The question here is at which biaxial strain in the (001) plane the mean nearest-neighbour distance of CaTa3Pb2O9 (P4/mmm) comes to 2.1716 Å, to within 0.0008 Å. Calculations with PET-MAD-S 1.6 in UPET 0.3.1 are used to find it. Calculations can be run only at the settings -0.5, 0, +0.5 and +1 %.

At 0 %, the first calculation yields 2.1692 Å. We know that stretching a crystal usually moves its atoms apart. With the current value too low, this points to +1 % as the next setting, and the run there gives 2.1771 Å. If we draw a straight line through the last two results, it meets the target near +0.30 %. We therefore run at +0.5 %, the closest available setting, and obtain 2.1731 Å. Since the neighbouring settings 0 % and +0.5 % give results on either side of the target of 2.1716 Å, and both fall outside the tolerance, the search cannot succeed with the settings available. The nearer result belongs to +0.5 %, at 2.1731 Å. Linear interpolation between the two suggests a setting of about +0.31 %.